Task: find the biaxial strain in the (11-20) plane at which the mean nearest-neighbour distance of Al2GaAs3 (P3m1) reaches 2.4593 Å, within 0.0009 Å. Calculations use PBEsol+D3 in SIESTA 5.4.2. Runs are possible at 0, +0.8, +1.6 and +2.4 % only.

The first run is at +2.4 %. It gives 2.4706 Å. Current result: too high. From physics, stretching a crystal usually moves its atoms apart. So the search moves to +0.8 %. Result: 2.4599 Å. Result accepted: +0.8 %, with 2.4599 Å. Total: two runs.